Goal: among 11 crystals that contain germanium, a crystal with a shear modulus of 151.4 GPa (within 4.0 GPa). Each candidate was run singly with SevenNet-0 in SevenNet. Values of formation energy from earlier calculations, one per candidate:

\begin{tabular}{lr}
\hline
candidate & formation energy (eV/atom) \\
\hline
Ag2HgGeSe2S2 (Fmm2) & -0.2198 \\
SiGe3 (P-4m2) & -0.0095 \\
Cd2SiGeAs4 (I-4) & -0.1199 \\
SiGeO4 (Pmmm) & -2.1034 \\
ZnCdGeSnO6 (R3) & -1.5112 \\
CoNiSiGe (Pmc2\_1) & -0.4130 \\
CdGeSe2 (P4/mmm) & -0.3537 \\
Sc2GeTe4 (Cccm) & -0.8378 \\
Zr2Hf2Si3GeO16 (P-4m2) & -3.0187 \\
Si5GeSn2 (P-42m) & 0.1018 \\
SiGeSn2O8 (Cmmm) & -1.8394 \\
\hline
\end{tabular}

For crystals that contain germanium, earlier results showed formation energy and shear modulus moving in opposite directions: where the formation energy was higher, the shear modulus was mostly lower. The candidates were chosen accordingly.

1. The search began with Ag2HgGeSe2S2. Result: 9.8 GPa.
2. Too low, so a crystal with a lower formation energy was taken next: SiGeO4 (formation energy −2.1034 eV/atom). It gave 151.2 GPa.

Its result lay within the tolerance, so this was the crystal looked for. The search ended after two runs.